Searching crystals of two elements for one with a wanted phonon-limited resistivity at 300 K

You wanted to know which of the 15 crystals of two elements has a phonon-limited resistivity at 300 K of 20.6 μΩ cm, within 0.7 μΩ cm. Since the phonon-limited resistivity at 300 K has to be calculated for one candidate at a time, I ran them one after another with r2SCAN in the unnamed code.

For each candidate, the Fermi velocity is known from earlier calculations. Here they are:

```
candidate,mean Fermi velocity (×10⁵ m/s)
NiSn (NiAs type),7.24
Nb3Ru (Fm-3m),5.35
PdPt3 (Cmmm),3.32
LiPd (WC type),8.08
AgPt (WC type),9.20
VW (CsCl type),5.78
CaLi (CsCl type),6.15
KAu2 (P6/mmm),10.62
RhRu2 (CdI2 type),5.61
YB2 (P6/mmm),6.47
PdPt2 (I4/mmm),3.44
Ta3In (P4/mmm),4.02
Ni2Si (I4/mmm),6.07
Cu3Sn (I4/mmm),10.34
Nb3Cu (Cmmm),4.36
```

Since earlier results for crystals of two elements show that a higher Fermi velocity mostly comes with a lower phonon-limited resistivity at 300 K, I let this guide the choice.

To begin with I took YB2, which gave 14.6 μΩ cm.

Being too low, the result pointed to a crystal with a lower Fermi velocity. That was Ta3In, at 4.02 ×10⁵ m/s, with a result of 27.7 μΩ cm.

The last two results, joined by a straight line, point to a Fermi velocity of about 5.35 ×10⁵ m/s. Among the remaining crystals Nb3Ru is closest, with 5.35 ×10⁵ m/s, and it gave 9.6 μΩ cm.

A straight line through the last two results puts the target at a Fermi velocity of about 4.54 ×10⁵ m/s. Of the crystals left, Nb3Cu comes nearest, at 4.36 ×10⁵ m/s, and it gave 21.0 μΩ cm.

That matches 20.6 μΩ cm, so this crystal is the one the search was after.